Candidates for a target Young's modulus among crystals that contain arsenic

The task is to find which of 12 crystals that contain arsenic has a Young's modulus of 70 GPa, within 7 GPa. Single-candidate runs with r2SCAN+rVV10 in VASP 6.6.1 are used. Earlier calculations give the following values of the volume per atom for the candidates.

| candidate | structure | volume per atom (Å³) |
|---|---|---|
| GaIn3As4 | P-43m | 26.7 |
| NiAs2O6 | P-31m | 9.6 |
| Ga3As2P | I-4m2 | 21.7 |
| ZrAs | rock salt | 20.2 |
| InAs | wurtzite | 28.2 |
| BAsO4 | I-4 | 11.2 |
| Al2In2AsP3 | Pm | 23.4 |
| InAs | zinc blende | 28.2 |
| In4AsPN2 | P-42m | 20.6 |
| RuAs2 | Pnnm | 16.8 |
| In4AsN3 | P-43m | 18.2 |
| In3As2P | I-4m2 | 27.3 |

The selection uses a trend seen in earlier results for crystals that contain arsenic: a larger volume per atom mostly comes with a lower Young's modulus. The first candidate is In4AsPN2. Its Young's modulus comes out as 92 GPa. Since the result exceeds the target, the search turns to Ga3As2P, whose volume per atom is larger, at 21.7 Å³. Its result is 125 GPa. For Ga3As2P the value departs from the target despite its volume per atom. Factors other than volume per atom play a role, and the search goes on. Since the result exceeds the target, the search turns to GaIn3As4, whose volume per atom is larger, at 26.7 Å³. Its result is 83 GPa. The value is above the target. The next candidate, InAs (wurtzite), has a larger volume per atom (28.2 Å³) and gives 73 GPa. This crystal satisfies the tolerance for the target value 70 GPa, which ends the search after four runs.